Our target is a minimum direct gap of 0.507 eV for SiGe9 (I-4m2), within 0.007 eV. We vary the shear strain between [100] and [001] and calculate each setting with r2SCAN+rVV10 in VASP. Before these calculations, PBEsol relaxes all crystal structures. We restrict the search to 0, +0.75, +1.5 and +2.25 %, since the setup allows runs at these settings only.

We start at +1.5 % and get 0.526 eV. We are above the target, but one result cannot show the direction. A second run at +2.25 % gives 0.489 eV. The target of 0.507 eV lies between the results for +1.5 % and +2.25 %, two neighbouring settings, but neither result falls within the tolerance. The closest is +2.25 %, with 0.489 eV. A straight line between the two results reaches the target at about +1.89 %.